The search covers 14 crystals of space group P4/mmm that contain platinum, with a target density of states near the Fermi level of 0.36 states/eV per atom and a tolerance of 0.04 states/eV per atom. Calculations are made with HSE06 in the unnamed code, one candidate at a time. Known values of the mean atomic mass for all candidates are as follows.

```
candidate  mean atomic mass (u)
Pt3Ir                       194
NiPt2Sn                     142
PtRh                        149
CdPt                        154
Pt3Rh                       172
AgPt5                       181
NiPt                        127
Pt2WMo                      167
Pt4SiGe                     147
Pt3Ru                       172
PdPt                        151
Al2CuPt3                    117
CuPt                        129
TiAlPt2                     116
```

In choosing among the candidates, use is made of the observation that, for crystals of space group P4/mmm that contain platinum, a higher mean atomic mass mostly goes with a higher density of states near the Fermi level.

A density of states near the Fermi level of 1.01 states/eV per atom is obtained for Pt3Ir, the first candidate.

This is too high, so a crystal with a lower mean atomic mass is taken next: PdPt, with 151 u. It gives 1.14 states/eV per atom.

PdPt does not follow the rule of thumb, as its result moved away from the target. The mean atomic mass thus does not account for everything, and the search is continued. Since the value is too high, TiAlPt2 is calculated next for its lower mean atomic mass of 116 u. The result is 0.35 states/eV per atom.

With three runs made in total, this crystal is identified as the one sought.